Here we're looking for the strain along [0001] under uniaxial stress that gives ZnS (wurtzite) a band gap of 2.107 eV, within 0.008 eV. The calculations are done with PBEsol in GPAW. The runs are limited to 0, +0.8, +1.6 and +2.4 %, with nothing in between.

First try: 0 %, which gives 2.155 eV.

Too high on the first try, and that was at the end of the range, so there is nothing further in that direction. We go to +0.8 %, which comes out at 2.105 eV. That's within the tolerance of the target, so we can stop here.